### Finding the biaxial strain in the (11-20) plane that gives CrW4 (R-3m) a chosen density

Suppose we need the density of CrW4 (R-3m) to be 17.64 g/cm³, within 0.03 g/cm³. We find the biaxial strain in the (11-20) plane that achieves this by calculating with PET-OMat-S in UPET at one setting after another. Runs were not possible at arbitrary settings. We could use -3, -2, -1 and 0 % and no others.

We begin at 0 % and obtain 17.04 g/cm³.
The result so far is too low. Since stretching a crystal usually lowers its density, the next setting should lie on the side that corrects this, so we ran -1 %, which gave 17.23 g/cm³.
Drawing a straight line through the last two results, we expect the target near -3.2 %. We take the closest setting we can, -3 %, and get 17.64 g/cm³.
The value is within the tolerance, which completes the search after three runs.

All runs mentioned so far appear below, listed in the order they were made.

| strain (%) | density (g/cm³) |
|---|---|
| 0 | 17.04 |
| -1 | 17.23 |
| -3 | 17.64 |